This search looks for the strain along [110] under uniaxial stress at which the volume per atom of AgInTe2 (I-42d) equals 34.19 Å³, with a tolerance of 0.01 Å³. The calculations are done with PET-MAD-S 1.6 in UPET 0.3.1. Runs can be performed at 0, +0.75, +1.5 and +2.25 % and at no other settings.

At 0 %, the starting point, the result is 34.04 Å³.

It is established that stretching a crystal usually gives it more volume. With the value so far too low, the search continues at +1.5 %. The result is 34.19 Å³.

The result of 34.19 Å³ at +1.5 % lies within the tolerance. The search ends after two runs.